# Matching a required band gap within a set of crystals of three elements

Among 11 crystals of three elements, a crystal with a band gap of 2.154 eV (tolerance 0.090 eV) was sought. Each candidate was calculated in turn with r2SCAN0 in VASP 6.6.1. Before these calculations, all structures were relaxed with r2SCAN+D3(BJ). Known values of the mean atomic mass for the candidates are tabulated below.

```
candidate	mean atomic mass (u)
InPS4 (I222)	45.67
BPS4 (I222)	28.34
Hf2TiS6 (C2/m)	66.36
MgSnO2 (Pmm2)	43.75
Ga2Se2S3 (C2/m)	56.22
AlPS4 (I222)	31.03
GaInSe2 (Cm)	85.62
Ge3Bi2O9 (P6_3/m)	55.70
SrTl2O2 (R-3m)	105.68
MgSnO2 (Imma)	43.75
GeSn2Se6 (P-31m)	87.10
```

Previous results for crystals of three elements had shown that a higher mean atomic mass was mostly accompanied by a smaller band gap, and the next pick was based on this.

Ga2Se2S3 was calculated first. Its band gap came out at 2.526 eV.

Too high. The next candidate, Hf2TiS6, had a higher mean atomic mass (66.36 u) and gave 2.190 eV.

This crystal matched the requirement, and the search ended after two runs.